**Exercise: screening crystals that contain bismuth for a target entropy at 298 K**

Our target is an entropy at 298 K of 34 J/(K·mol of atoms), with a tolerance of 1 J/(K·mol of atoms). The candidates are 8 crystals that contain bismuth. We compute their entropies at 298 K one by one with PBEsol in VASP.

Earlier calculations provide one number per candidate, the volume per atom. The table shows them.

```
candidate,structure,volume per atom (Å³)
Li9Bi2Sb,Immm,17.92
BaLiBi,P6_3/mmc,32.11
YSc3Ni4Bi4,P-43m,20.13
PtBi,NiAs type,22.63
SrCa2BiN,P4/mmm,24.52
MgAgBi,half-Heusler,24.33
YScNi2Bi2,P-4m2,20.69
La4BiSb3,Pm-3m,33.95
```

Earlier results for crystals that contain bismuth show a trend. Those with a larger volume per atom mostly have a higher entropy at 298 K. We use this to guide the choice.

First we take La4BiSb3. Its entropy at 298 K is 44 J/(K·mol of atoms).

This is too high. So we choose a crystal with a smaller volume per atom: SrCa2BiN, with 24.52 Å³. It gives 35 J/(K·mol of atoms).

The result agrees with the target 34 J/(K·mol of atoms) within the tolerance. The search ends with this crystal after two runs.